Calculations with SevenNet-l3i5, performed in SevenNet 0.13.0 for one candidate at a time, are used to find which of 10 crystals of two elements has a Debye temperature of 414.8 K to within 10.0 K.

For all candidates, the mean atomic mass is available in advance, as shown below.

```
candidate,mean atomic mass (u)
Ag8Sn (I4/mmm),109.1
Nb8C5 (R-3m),61.8
NiPd (Imma),82.6
Co5Cu (C2/m),59.7
BP (zinc blende),20.9
Fe2Ni (I4/mmm),56.8
NiIr (P4/mmm),125.5
InAs (zinc blende),94.9
GaN (zinc blende),41.9
MoP2 (Cmc2_1),52.6
```

The choice of candidates is guided by earlier results for crystals of two elements, in which a higher mean atomic mass mostly accompanies a lower Debye temperature.

For Ag8Sn, the first candidate, the Debye temperature comes out as 154.1 K. The value is below the target. A lower mean atomic mass is therefore sought, and Fe2Ni (56.8 u) is calculated next, giving 408.3 K. It is thus the crystal that was sought, and the search ends here.